We now seek, among 12 crystals that contain oxygen, a crystal with a minimum direct gap of 2.673 eV, allowing 0.100 eV. The minimum direct gap is obtained with PBE in CP2K 2026.2 for one candidate after another. The table below lists the formation energy of each candidate, as known from earlier calculations.

```
candidate              formation energy (eV/atom)
ZrHfGe2O8 (C222)                          -2.4057
SrCaO2 (P-6m2)                            -2.6951
Y3Al2GaO9 (P-3m1)                         -2.9094
BaNb2Al2Pb3O12 (I4mm)                     -2.3056
Ba3ZrTi2O9 (Amm2)                         -3.1410
LaAlO3 (I4/mcm)                           -3.2432
LiTa2AgO6 (Cmmm)                          -2.3834
Li4YTaO6 (C2)                             -2.6854
TiSi2SnO8 (Immm)                          -2.2565
In2MoO6 (P4_2/mnm)                        -1.5989
YBiTeO2 (I4mm)                            -1.9182
PbSbPO6 (P312)                            -1.3656
```

For crystals that contain oxygen, previous results indicate that the formation energy and the minimum direct gap tend to move in opposite directions, those with a higher formation energy mostly having a smaller minimum direct gap. We use this to pick candidates. The first candidate is PbSbPO6, whose minimum direct gap comes out as 2.407 eV. The value falls short, so we pick In2MoO6, whose formation energy is lower at -1.5989 eV/atom. It yields 0.721 eV. Contrary to the rule of thumb, In2MoO6 lies further from the target. Evidently the formation energy is not the whole story, and we continue. Since the value is too low, the next candidate is Li4YTaO6, with a lower formation energy of -2.6854 eV/atom. Its result is 4.081 eV. A straight line through the last two results puts the target at a formation energy of about -2.2301 eV/atom. Of the remaining candidates, TiSi2SnO8 comes nearest, at -2.2565 eV/atom, and it gives 1.768 eV. The two latest results, taken on a straight line, point to a formation energy of roughly -2.4243 eV/atom. We choose ZrHfGe2O8, whose formation energy of -2.4057 eV/atom is the nearest remaining, and obtain 2.683 eV. With this, the crystal that matches the target of 2.673 eV has been found.